Which of these 12 crystals that contain aluminium has a longitudinal speed of sound of 5.083 km/s, within 0.100 km/s? Each candidate is calculated in turn, with PET-OMAD-S in UPET 0.3.1. Each candidate has a known mean nearest-neighbour distance from earlier work. The values are these:

```json
[
  {"candidate": "AlW2N", "structure": "P6_3/mmc", "mean nearest-neighbour distance (Å)": 2.31},
  {"candidate": "Al2InAsP2", "structure": "Cm", "mean nearest-neighbour distance (Å)": 2.41},
  {"candidate": "AlGaSbP", "structure": "Pmm2", "mean nearest-neighbour distance (Å)": 2.46},
  {"candidate": "NbAl2Ru3", "structure": "P-3m1", "mean nearest-neighbour distance (Å)": 2.60},
  {"candidate": "Al3InSb4", "structure": "P-43m", "mean nearest-neighbour distance (Å)": 2.69},
  {"candidate": "AlBP2", "structure": "P-4m2", "mean nearest-neighbour distance (Å)": 2.11},
  {"candidate": "Nb4AlRuC2", "structure": "P-3m1", "mean nearest-neighbour distance (Å)": 2.32},
  {"candidate": "Li2AlPb", "structure": "P4/mmm", "mean nearest-neighbour distance (Å)": 2.88},
  {"candidate": "Al3In2Sb2N3", "structure": "Cm", "mean nearest-neighbour distance (Å)": 2.11},
  {"candidate": "Al2In6AsP7", "structure": "P3m1", "mean nearest-neighbour distance (Å)": 2.48},
  {"candidate": "Al2GaAs2P", "structure": "I-4m2", "mean nearest-neighbour distance (Å)": 2.42},
  {"candidate": "AlIn2Sb3", "structure": "I-4m2", "mean nearest-neighbour distance (Å)": 2.75}
]
```

In crystals that contain aluminium, the longitudinal speed of sound is mostly lower where the mean nearest-neighbour distance is larger. Earlier results show this, and we use it to choose.

The search begins with Al2In6AsP7, whose longitudinal speed of sound is 4.963 km/s.

Since the result is too low, the next candidate has a smaller mean nearest-neighbour distance. This is AlGaSbP, with 2.46 Å. Its result: 5.036 km/s.

The tolerance is met, so this is the crystal we wanted.